## Searching films with (110) faces for a target ionisation energy

This section identifies which of 12 films with (110) faces has an ionisation energy of 5.6 eV, within 0.1 eV. We calculated candidates one by one with PBEsol in SIESTA 5.4.2. Before these calculations, the structures were relaxed with PBE. Earlier calculations provide the band gap for all candidates. The table lists them.

```
candidate      crystal structure             film  band gap (eV)
GaAs(110)            zinc blende           10.2 Å          0.880
GaInN2(110)                I-42d            3.4 Å          1.528
Sc2Si2O7(110)               C2/m            5.1 Å          3.529
CsNaAu2(110)              P4/mmm            5.6 Å          0.295
MgSnP2(110)                I-42d            4.2 Å          1.483
CsTlICl(110)                P4mm            3.5 Å          3.026
TlAs(110)            zinc blende            6.7 Å          0.262
GeSn(110)            zinc blende  8.8 Å, H-capped          0.611
ScAlN2(110)               P4/mmm            6.5 Å          1.246
Al2O3(110)                  C2/m           11.4 Å          3.159
RuOsAs4(110)                P2/m            5.3 Å          0.145
In2Ge2O7(110)               C2/m           10.6 Å          1.345
```

We guided the choice by a trend seen in earlier results for films with (110) faces. Those with a larger band gap mostly show a higher ionisation energy.

For Al2O3(110), the first candidate, the ionisation energy is 6.6 eV. The value is too high. The next candidate, GaInN2(110), has a smaller band gap of 1.528 eV and gives 5.5 eV. This crystal meets the target of 5.6 eV, and the search ends.